# Finding the biaxial strain in the (0001) plane that gives Mg3Hg2SeS4 (R3m) the wanted volume per atom

The aim of this search is the biaxial strain in the (0001) plane that brings the volume per atom of Mg3Hg2SeS4 (R3m) to 24.829 Å³ within 0.050 Å³. All runs use PBEsol in VASP. Runs are possible only at -2, -1, 0, +1 and +2 %, so the answer has to come from these settings.

I started at 0 %, which gives 24.388 Å³.

The value so far was too low. Since stretching a crystal usually gives it more volume, I moved to +2 %, on the side this points to, and obtained 24.845 Å³. This meets the target within the tolerance, so I concluded the search after two runs.